This workflow looks for the strain along [010] under uniaxial stress that brings the minimum direct gap of AlGa3O6 (Cm) to 2.635 eV, with a tolerance of 0.010 eV. The calculations use LDA in SIESTA 5.4.2. The calculations start from structures that were relaxed earlier with PBEsol. Calculations are possible at -2, -1, 0, +1 and +2 %. Settings in between these values are not covered.

A first run is made at 0 %. It gives 2.738 eV. This is above the target, and a single run does not show which way to move, so a second run is made at −1 %. It gives 2.785 eV. The last two results define a straight line that reaches the target at about +2.2 %. Since the closest setting available is +2 %, the next run uses it and gives 2.634 eV. With this result inside the tolerance, the workflow stops, having used three runs in total.